## AlNi (CsCl type): adjusting the pressure to set the density

The question is at which pressure the density of AlNi (CsCl type) reaches 6.06 g/cm³, within 0.02 g/cm³. I answered it with MACE-MPA-0 calculations in MACE. The set of possible settings is fixed: 0, 3, 6, 9 and 12 GPa.

The first run is at 0 GPa and gives 5.93 g/cm³. So far the value is too low. The next setting follows from the fact that pressure raises the density, which points to 6 GPa. Its result is 6.12 g/cm³. A linear estimate from the last two points puts the target near 4.1 GPa. The closest setting that can be run is 3 GPa, and it gives 6.03 g/cm³. There is no setting between 3 GPa and 6 GPa, and the target of 6.06 g/cm³ sits between their results without either being within the tolerance. The closest is 3 GPa, giving 6.03 g/cm³. A linear estimate for the target is about 4.0 GPa.